Searching crystals that contain lithium for a wanted minimum direct gap

We search 10 crystals that contain lithium for one whose minimum direct gap equals 6.262 eV within 0.200 eV. Each candidate in turn gets a calculation with PBEsol in VASP 6.6.1.

The table below lists the volume per atom of every candidate, taken from earlier calculations.

| candidate | structure | volume per atom (Å³) |
|---|---|---|
| Li3AgBr4 | R-3m | 20.744 |
| LiAlO2 | I4_1/amd | 7.818 |
| LiAg7O4 | R-3m | 16.642 |
| LiAl4Ag3O8 | C2 | 12.385 |
| LiScO2 | P6_3/mmc | 12.400 |
| Na2Li2TeSe | R3m | 24.713 |
| NaLiB2F8 | Amm2 | 11.348 |
| Li2SiSnCO7 | P2_1/m | 11.795 |
| Li2PdBr4 | P4/mmm | 24.872 |
| NaLiCrO4 | Cmcm | 12.466 |

Earlier results for crystals that contain lithium guide the search. In these crystals, the minimum direct gap is mostly smaller when the volume per atom is larger. A first calculation for LiScO2 yields 3.743 eV. A smaller volume per atom should raise the value, so we try LiAlO2 (7.818 Å³) and find 6.260 eV. This crystal is therefore the one the search looks for.